### The thickness of a film with (11-20) faces at which MgSiN2 (P3m1) reaches a target ionisation energy

At which thickness of a film with (11-20) faces does the ionisation energy of MgSiN2 (P3m1) reach 5.586 eV, within 0.020 eV? HSE06@PBE calculations in GPAW answer this. We take the crystal structures from an earlier relaxation with PBEsol. Runs are possible at 6.2, 7.7, 9.3 and 10.8 Å, and at no other setting.

We begin with 10.8 Å. The result is 5.486 eV.

The first run uses the extreme setting and gives a value that is too low. Only settings on one side remain, so the search moves to 9.3 Å, which gives 5.590 eV. With this run the target 5.586 eV is met within the tolerance. The search is complete after two runs.